The share of As replaced by N at which BAs (zinc blende) reaches a set Young's modulus

This section looks for the share of As replaced by N that gives BAs (zinc blende) a Young's modulus of 582.9 GPa, within 30.0 GPa. All runs use LDA in CP2K. Calculations are available only at 0, 25, 50, 75 and 100 %.

The first run is at 25 %. It gives 364.9 GPa. The value so far is below the target. The direction of change is not yet known. A second run at 50 % gives 439.4 GPa.

By a straight line through the last two results, the target lies at about 98 %. Of the available settings, 100 % is nearest. It yields 905.4 GPa. A linear estimate gives about 65 %. The run is made at 75 %, as close as the settings allow. The result is 584.9 GPa. This value is close enough to the target. The search is complete.